The question is at which strain along [11-20] under uniaxial stress the band gap of Se (P3_221) reaches 0.411 eV, to within 0.005 eV. Calculations with VASP 6.6.1 at the PBE+D4 level are used to answer it. Calculations are, however, available only at -1.6, -0.8, 0, +0.8 and +1.6 %, so the answer must be drawn from these settings alone.

The first run, at -1.6 %, gives 0.384 eV.

0 % is taken next, because the first run, made at the outermost setting, returned a value that was too low and so left only one direction open. The value at 0 % is 0.433 eV.

A linear estimate from the last two points places the target near -0.72 %, so the next run is at -0.8 %, the closest setting available. It gives 0.413 eV.

The target of 0.411 eV is thereby met to within the tolerance, and the search stops here.